### Biaxial strain in the (0001) plane as a control parameter for the mean nearest-neighbour distance of CdPbSe2 (R-3m)

For CdPbSe2 (R-3m), the biaxial strain in the (0001) plane is sought at which the mean nearest-neighbour distance comes to 2.9682 Å, with a tolerance of 0.0020 Å. Each run is a SevenNet-0 calculation in SevenNet. Calculations are available only at -1.5, 0, +1.5 and +3 %.

The initial run is made at +3 % and gives 2.9962 Å.

So far the value is too high. It is known that stretching a crystal usually moves its atoms apart. The next run accordingly used 0 % and obtained 2.9671 Å.

This satisfies the tolerance around the target 2.9682 Å, and the search concludes after two runs.

Interpolation between the runs places the exact value of 2.9682 Å at about +0.11 %.